Goal: among 12 crystals that contain germanium, find one with an effective electron mass of 0.080 mₑ, within 0.010 mₑ. Effective electron mass is calculated one candidate at a time with TPSS in VASP.

Earlier calculations supply minimum direct gap for all candidates, listed below.

\begin{tabular}{lrr}
\hline
candidate & structure & minimum direct gap (eV) \\
\hline
Cd2GeSn2O8 & C2/m & 0.8 \\
ScTaGe2O6 & Fm-3m & 1.7 \\
TlGeI3 & cubic perovskite & 0.5 \\
Mg2GeSn2O8 & C2/m & 1.9 \\
Si4GePbN8 & R3m & 1.1 \\
HfGeO4 & Cmmm & 1.6 \\
ZnGeO3 & R3c & 1.5 \\
ZrGeO4 & P-4m2 & 1.0 \\
NaGeI3 & cubic perovskite & 0.5 \\
Ag2GePbTe4 & Ama2 & 0.5 \\
GeC & wurtzite & 3.0 \\
HfSi2GeO8 & P3 & 4.8 \\
\hline
\end{tabular}

Earlier results for crystals that contain germanium show that a larger minimum direct gap mostly comes with a larger effective electron mass. This guides the choice of candidate.

Starting point HfSi2GeO8, result 0.681 mₑ.

This is too high, so a crystal with a smaller minimum direct gap comes next: TlGeI3, whose minimum direct gap is 0.5 eV. It gives 0.083 mₑ.

This crystal meets the target within tolerance. The search stops here.